Pressure as a means of adjusting the lattice parameter a of Al (fcc)

The aim was to find the pressure that brings the lattice parameter a of Al (fcc) to 3.79 Å, within 0.01 Å. The calculations used PBEsol in the unnamed plane-wave code. Runs can be performed at 0, 5, 10, 15 and 20 GPa, and at no other setting.

The starting point was 0 GPa, which gave 4.01 Å.

So far the result is too high. It is known that pressure usually shortens the lattice parameters. The search therefore moves to 10 GPa. There the value is 3.89 Å.

A linear estimate from the last two runs places the target near 18.3 GPa. We used the nearest available setting, 20 GPa, and obtained 3.80 Å.

This meets the tolerance. In total, the search required three runs.